Target: a mean nearest-neighbour distance of 3.1449 Å within 0.0300 Å, among 13 crystals of space group F-43m. Each candidate is calculated in turn with PBEsol in SIESTA.

The candidates with their known mean atomic mass:

```
candidate,mean atomic mass (u)
ZnBe4Cu,27
Li2GaAu,70
NaCaHfNbO6,43
BaPbSO6,53
NiCu2Ag,73
GaMo4Se8,83
Li2InPt,81
Li2AgBi,83
CsRbInAgI6,120
MgCu4Sn,66
AlCu2Ru,64
LiMgInNi,51
Li2AlPt,59
```

Previous results for crystals of space group F-43m mostly pair a higher mean atomic mass with a larger mean nearest-neighbour distance, and candidates are chosen accordingly.

First candidate: LiMgInNi, 2.7170 Å. Since the result falls short, the next pick has a higher mean atomic mass: Li2InPt at 81 u, yielding 2.7403 Å. Since the target is undershot, the next candidate is CsRbInAgI6, whose mean atomic mass is higher at 120 u, and it returns 3.1472 Å. Match found after three runs: this crystal meets 3.1449 Å within tolerance.